rev-vdW-DF2 calculations with VASP locate the biaxial strain in the (0001) plane giving GaAlP2 (P3m1) a minimum direct gap of 1.252 eV (tolerance 0.030 eV). The accessible settings are restricted to -2, -1, 0, +1 and +2 %.

A first calculation at 0 % yields 1.538 eV. Too high, but the trend is not yet known. A second run at +2 % yields 1.238 eV.

This satisfies the tolerance, and the search is complete after two runs. Interpolated, the setting for exactly 1.252 eV is about +1.91 %.